This section searches 8 crystals that contain gallium for an effective hole mass of 0.116 mₑ, with a tolerance of 0.004 mₑ. The effective hole mass of each candidate is computed in turn with SIESTA 5.4.2 at the PBEsol+D3(BJ) level. All structures used here had previously been relaxed with PBE+D3(BJ).

For each candidate, the band gap is already known from earlier calculations and is shown in the table.

| candidate | structure | band gap (eV) |
|---|---|---|
| Ga3In3Se4S2 | Cm | 0.512 |
| Ga4Se3S | P3m1 | 0.854 |
| Ga3InTeSe3 | P3m1 | 0.326 |
| GaInSeS | Cm | 0.681 |
| GaInSe2 | P-3m1 | 0.368 |
| Ga4TeSe3 | P3m1 | 0.398 |
| Ga3In9TeSe6S5 | P31m | 0.544 |
| Ga4Te2SeS | P3m1 | 0.432 |

Earlier results for crystals that contain gallium show that those with a larger band gap mostly have a larger effective hole mass. This was used to guide the choice.

The search begins with Ga3In9TeSe6S5, which gives 0.188 mₑ. The result is too high, so a crystal with a smaller band gap is chosen next: Ga3InTeSe3, with 0.326 eV. It gives 0.118 mₑ. With this result the search is complete: this crystal is the one required.